Finding the biaxial strain in the (001) plane that gives PdPtIr2Si4 (Pm) a chosen density

The density of PdPtIr2Si4 (Pm) is to be brought to 12.0 g/cm³, within 0.1 g/cm³, by varying the biaxial strain in the (001) plane. Each run is a PET-MAD-S 1.6 calculation in UPET. Runs are possible only at the following settings: -3.6, -2.4, -1.2 and 0 %.

Starting at 0 %, the result is 11.4 g/cm³. The result so far is too low. As stretching a crystal usually lowers its density, the search moves to −2.4 %, which yields 11.7 g/cm³. Right direction, too short a step. Going further, to −3.6 %, gives 11.9 g/cm³. The target 12.0 g/cm³ is met within the tolerance, and the search ends.